Matching a set band gap within a group of crystals of space group R-3m

Task: find which of 12 crystals of space group R-3m has a band gap of 3.39 eV within 0.20 eV, calculating the band gap with GLLB-SC in GPAW for one candidate at a time. The crystal structures were relaxed beforehand with PBEsol.

The mean atomic mass, already known, is listed for each candidate:

```
candidate	mean atomic mass (u)
SiGe	50.4
YTlS2	89.4
BaHgF4	69.0
Sr2PBr	71.5
CaHgO2	68.2
NaGaO2	31.2
Mg2Pt3O8	58.6
LiAlO2	16.5
YCuO2	46.1
BaCdF4	54.3
BaZnF4	46.5
Ca2BrN	43.5
```

Among crystals of space group R-3m, a higher mean atomic mass has mostly gone with a smaller band gap in earlier results, and the choice follows this.

For BaHgF4, tried first, the band gap comes out at 5.01 eV.

Too high, hence YTlS2, with mean atomic mass 89.4 u, which is higher. It gives 2.70 eV.

Too low. Next is Sr2PBr, whose mean atomic mass is lower (71.5 u). Result: 3.31 eV.

This crystal is therefore the answer, found after three runs.